# Locating a target density among crystals that contain caesium

Which of 12 crystals that contain caesium has a density of 4.77 g/cm³, within 0.06 g/cm³? We answer this by calculating candidates one by one with HSE06 in VASP.

The following table gives the known mean atomic mass for every candidate.

| candidate | mean atomic mass (u) |
|---|---|
| Cs2AgBiCl6 (Fm-3m) | 79.54 |
| CsPbI3 (Pnma) | 144.16 |
| CsPbIBr2 (Pmn2_1) | 125.36 |
| Cs2Pb2O3 (R-3m) | 104.03 |
| CsCaI3 (Cmcm) | 110.74 |
| CsRbS (P4/nmm) | 83.48 |
| CsPbBr3 (cubic perovskite) | 115.96 |
| CsZnP (P-6m2) | 76.42 |
| Cs4Pb4I9Br3 (Pm) | 137.11 |
| Cs3RbPb4Br12 (Im-3m) | 113.59 |
| CsNa2P (Heusler) | 52.47 |
| CsNa2Bi (Heusler) | 96.97 |

For crystals that contain caesium, a higher mean atomic mass mostly goes with a higher density, as earlier results show. We use this to choose among the candidates. The first candidate is CsCaI3, and its density comes out as 4.03 g/cm³. Since the result is too low, we move to Cs4Pb4I9Br3, whose mean atomic mass of 137.11 u is higher. Its result is 4.98 g/cm³. Joining the two most recent results by a straight line, the target should lie at a mean atomic mass of roughly 131.28 u. We therefore try CsPbIBr2 (125.36 u) and obtain 4.88 g/cm³. Following a straight line through the previous two results leads to a mean atomic mass of about 112.44 u, so the next candidate is Cs3RbPb4Br12, at 113.59 u. It gives 4.46 g/cm³. From a linear estimate based on the last two candidates, a mean atomic mass of about 122.28 u should meet the target. The nearest remaining crystal is CsPbBr3, with 115.96 u, and its result is 4.54 g/cm³. A search of this kind can end without a result, and this one did. The rule that steered the search, together with the values already obtained, places the wanted mean atomic mass between 115.96 u and 125.36 u. None of the remaining candidates lies in that interval, and the closest result, 4.88 g/cm³, belonged to CsPbIBr2.